For AlAs (zinc blende) I wanted the biaxial strain in the (001) plane at which the mean nearest-neighbour distance reaches 2.4720 Å, within 0.0010 Å. I searched for it with PBE+D3 calculations in SIESTA. The available settings are -3, -2, -1 and 0 %. No runs are possible between or beyond these values.

The search began at 0 %, with a result of 2.4804 Å. The value so far is too high. Since stretching a crystal usually moves its atoms apart, I moved to -1 %, which gave 2.4720 Å. Since this lies within the tolerance, no further runs were needed. The search took two runs in total.